Candidates: 12 crystals that contain copper. Target minimum direct gap 0.442 eV ± 0.030 eV. One calculation per candidate, PBE+D4, CP2K. Structures relaxed beforehand with PBEsol. Mean atomic mass is available for every candidate:

```
candidate          mean atomic mass (u)
NaCuCl2 (Amm2)                     39.4
Al2Cu2SeS3 (C2)                    44.5
Ga2Cu2SeS3 (C2)                    55.2
Rb6CuAuO2 (P-6m2)                  80.5
CsCuBr3 (C222_1)                   87.2
CsCuCl3 (C222_1)                   60.6
AlCuTe2 (I-42d)                    86.4
LiCu7O4 (C2/m)                     43.0
Cu2O (Pn-3m)                       47.7
BaCu2S2 (I4/mmm)                   65.7
InCuO2 (P6_3/mmc)                  52.6
NaCuH2O2 (Pm)                      20.1
```

For crystals that contain copper, earlier results give a trend: where the mean atomic mass is higher, the minimum direct gap is mostly smaller. The choice of candidates follows this.

First candidate: Rb6CuAuO2. Minimum direct gap: 1.022 eV. Above target, so higher mean atomic mass next: CsCuBr3, mean atomic mass 87.2 u, gives 0.428 eV. This crystal fits. No further candidates checked.